Goal: find among 12 crystals that contain bromine one with an effective hole mass of 0.37 mₑ within 0.04 mₑ. Candidates are calculated one after another using LDA in FLEUR. Before these calculations, the geometries were relaxed with PBEsol. The minimum direct gap of each candidate is known from earlier calculations. The table below lists them.

| candidate | structure | minimum direct gap (eV) |
|---|---|---|
| CuBr | zinc blende | 0.36 |
| TlPbBr3 | cubic perovskite | 1.34 |
| Sr2AsBr | R-3m | 1.17 |
| LiPbBr3 | cubic perovskite | 1.36 |
| CsPbBr3 | cubic perovskite | 1.39 |
| Cs2AgBiBr6 | Fm-3m | 2.16 |
| Cs3I2Br | P4/mmm | 3.67 |
| BaBrF | P4/nmm | 4.57 |
| Hg2IBr | I4mm | 2.09 |
| NaBr | rock salt | 3.84 |
| Sr2PBr | R-3m | 1.44 |
| LiBr | rock salt | 4.87 |

For crystals that contain bromine, earlier results link minimum direct gap and effective hole mass. A larger minimum direct gap mostly means a larger effective hole mass. The next candidate is chosen on that basis.

TlPbBr3 is calculated first. It gives 0.12 mₑ. Too low. So the next pick has a larger minimum direct gap. Cs2AgBiBr6, with 2.16 eV, gives 0.35 mₑ. The target was 0.37 mₑ. This crystal meets it. No further candidates are needed.